For Ba2ZrTiO6 (Fm-3m), the mean nearest-neighbour distance depends on the strain along [111] under uniaxial stress. Using rigid-ion Morse in LAMMPS, we search for the strain along [111] under uniaxial stress that gives 2.176 Å, within 0.001 Å. Consider only -1.5, -1, -0.5 and 0 %, since runs at any other setting are not possible here.

The first run, at -1 %, gives 2.173 Å. With the value too low, the next setting is chosen on the side indicated by the fact that stretching a crystal usually moves its atoms apart. This is -0.5 %, and the result is 2.176 Å. This meets the target of 2.176 Å within the tolerance. The search ends after two runs.